Goal: the strain along [001] under uniaxial stress at which the volume per atom of Zn3P2 (P4_2/nmc) reaches 18.181 Å³, within 0.020 Å³. Calculations with r2SCAN in VASP answer this. At present, runs can be done only at -2.4, -1.2, 0, +1.2 and +2.4 %.

Run 1 at 0 % gives 18.260 Å³.

The value so far is too high. Since stretching a crystal usually gives it more volume, the next run used -1.2 %, which gave 18.177 Å³. That lies within tolerance of the target of 18.181 Å³. The search ends after two runs.